Which of 11 crystals of the CsCl type that contain copper has a density of 4.60 g/cm³, within 0.40 g/cm³? We compute the density one candidate at a time with r2SCAN in GPAW. Listed below is the mean atomic mass of each candidate, already known:

| candidate | mean atomic mass (u) |
|---|---|
| ZnCu | 64.5 |
| AlCu | 45.3 |
| ZrCu | 77.4 |
| TaCu | 122.2 |
| CuPd | 85.0 |
| YCu | 76.2 |
| CuAg | 85.7 |
| MgCu | 43.9 |
| CuAu | 130.3 |
| ScCu | 54.3 |
| CuPt | 129.3 |

Among crystals of the CsCl type that contain copper, a higher mean atomic mass has mostly gone with a higher density in earlier results. The choice follows this. The search begins with ScCu, at 5.29 g/cm³. Too high. Next is AlCu, with the lower mean atomic mass of 45.3 u, giving 5.78 g/cm³. Contrary to the rule of thumb, AlCu moved the result away from the target. The mean atomic mass alone does not decide, and the search continues. Since the value is too high, we pick MgCu with its lower mean atomic mass (43.9 u) and obtain 4.78 g/cm³. The target, 4.60 g/cm³, is met within tolerance, so the search ends with this crystal after three runs.